A search among crystals of space group I-4 for a chosen band gap

Of 11 crystals of space group I-4, the aim was to identify one with a band gap of 2.1 eV, to within 0.2 eV. The band gap was obtained with PBEsol in VASP, candidate by candidate. Before these calculations, the structures had been relaxed using PBE. Each candidate's mean atomic mass was available in advance and is shown in the table below.

| candidate | mean atomic mass (u) |
|---|---|
| SiO2 | 20.0 |
| BaFeSnTe4 | 117.5 |
| BaSrRuPbO6 | 62.9 |
| SrCaWMoO8 | 44.6 |
| Zr2HfSiO8 | 43.1 |
| Ge5SnN8 | 42.4 |
| Zr2SiPbO8 | 45.5 |
| GaInCu2Se4 | 78.4 |
| Al2AsPO8 | 24.0 |
| ZnGa2S4 | 47.6 |
| KIn2AgSe4 | 86.6 |

Among crystals of space group I-4, earlier results had shown that a higher mean atomic mass was mostly accompanied by a smaller band gap. I used this to choose the next candidate.

Starting with GaInCu2Se4, the band gap was found to be 0.0 eV.

The result was too low. A candidate with a lower mean atomic mass was therefore chosen, ZnGa2S4 at 47.6 u, and it gave 2.1 eV.

This was the crystal that had been sought, and the search ended there.